Calculations with PBEsol in Quantum ESPRESSO are used to find the pressure at which Rh (fcc) attains a density of 12.88 g/cm³, to within 0.02 g/cm³. Runs can be carried out at 0, 3, 6 and 12 GPa, and at no other setting.

The first run, at 0 GPa, gives 12.62 g/cm³. Physical reasoning fixes the next step. The present value is too low, and pressure raises the density, so the search continues with 6 GPa, giving 12.87 g/cm³. The target of 12.88 g/cm³ is thereby met within the tolerance, and the search ends after two runs.